### Tuning the band gap of In2SeS (P3m1) by pressure

Objective: find the pressure at which the band gap of In2SeS (P3m1) reaches 1.02 eV within 0.01 eV. Each run is an r2SCAN+rVV10 calculation in VASP 6.6.1. Structural relaxation was performed separately, with PBE+D3(BJ). Runs are available only at the following settings: 0, 1.5, 3 and 4.5 GPa.

The first run is made at 0 GPa and gives 0.87 eV. First run: boundary setting, value too low. Consequently only one direction is open. The next run, with 3 GPa, returns 1.02 eV. This meets the target: at 3 GPa the value is 1.02 eV. The search used two runs.